**Crystals that contain sulfur with a prescribed band gap**

Calculations with PBE in Quantum ESPRESSO, done one candidate at a time, are used to find which of 13 crystals that contain sulfur has a band gap of 3.97 eV within 0.09 eV.

Each candidate's formation energy, taken from earlier calculations, is shown in the following table.

```json
[
  {"candidate": "TaNb2VS8 (Cmmm)", "formation energy (eV/atom)": -0.87},
  {"candidate": "BaZrS3 (Pnma)", "formation energy (eV/atom)": -1.86},
  {"candidate": "LuScS3 (R-3c)", "formation energy (eV/atom)": -1.74},
  {"candidate": "Ca4SeS3O12 (Pm)", "formation energy (eV/atom)": -2.05},
  {"candidate": "CdPbSeS (P4/mmm)", "formation energy (eV/atom)": -0.45},
  {"candidate": "PdS2 (Pa-3)", "formation energy (eV/atom)": -0.20},
  {"candidate": "ZrTi3S8 (C222)", "formation energy (eV/atom)": -1.22},
  {"candidate": "MgPbSeS (P4/mmm)", "formation energy (eV/atom)": -0.77},
  {"candidate": "Zn2Cd3Se3S2 (Cm)", "formation energy (eV/atom)": -0.66},
  {"candidate": "Sr3Se2S (P-6m2)", "formation energy (eV/atom)": -2.03},
  {"candidate": "LiBS2 (R3m)", "formation energy (eV/atom)": -0.54},
  {"candidate": "HfTiS4 (I-4m2)", "formation energy (eV/atom)": -1.29},
  {"candidate": "ZnCd4HgS6 (Cm)", "formation energy (eV/atom)": -0.57}
]
```

For crystals that contain sulfur, earlier results show that the band gap is mostly smaller where the formation energy is higher. This rule guides which candidate comes next.

1. For ZrTi3S8, the first candidate, the calculation gives 0.00 eV.
2. With the result too low, Ca4SeS3O12 is chosen for its lower formation energy of −2.05 eV/atom. It returns 3.98 eV.

The search ends here, since this crystal meets the target of 3.97 eV.